### Searching films that contain titanium for a specified net spin moment per atom

Which of 10 films that contain titanium has a net spin moment per atom of 0.15 μB, within 0.01 μB, is determined by calculating the net spin moment per atom of one candidate at a time with WC in FLEUR. Structural relaxation preceded the calculations and was carried out with PBEsol. The table below lists the density of states near the Fermi level of each candidate, taken from earlier calculations.

| candidate | crystal structure | film | DOS within 0.2 eV of the Fermi level (states/eV per atom) |
|---|---|---|---|
| TiVSi(001) | – | 7 Å, V at the surface | 1.2 |
| TiAu2(001) | I4/mmm | 16.9 Å | 0.9 |
| Ti6AlPb(0001) | – | 10 Å, Al at the surface | 1.3 |
| Ti6SnPb(0001) | – | 10 Å, Sn at the surface | 1.3 |
| Zr3TiZnPt(100) | – | 11 Å, Ti at the surface | 1.3 |
| Ti5Al3Rh2(110) | – | 10 Å, Rh at the surface | 1.0 |
| Ti6InPb(0001) | – | 10 Å, In at the surface | 1.3 |
| LuTi2Ge2Sb(100) | – | 7 Å, Lu at the surface | 0.8 |
| ZrTi(111) | – | 10 Å, Ti at the surface | 1.6 |
| TiVSi2(100) | – | 7 Å, V at the surface | 0.9 |

Among films that contain titanium, a higher density of states near the Fermi level has in earlier results mostly gone with a larger net spin moment per atom, and the choice is made accordingly.

The search begins with Ti6InPb(0001), which gives 0.25 μB.

Since the value exceeds the target, the search moves to a lower density of states near the Fermi level and takes Ti5Al3Rh2(110) (1.0 states/eV per atom). Its result is 0.26 μB.

Against the rule of thumb, Ti5Al3Rh2(110) lies further from the target than the previous candidate. The density of states near the Fermi level is therefore not the only factor, and the search goes on. With the value too high, the next choice is LuTi2Ge2Sb(100), whose density of states near the Fermi level of 0.8 states/eV per atom is lower. The calculation gives 0.13 μB.

Since the value falls short of the target, the search moves to a higher density of states near the Fermi level and takes TiAu2(001) (0.9 states/eV per atom). Its result is 0.15 μB.

With this result the target of 0.15 μB is met within the tolerance, and the search among the crystals ends here.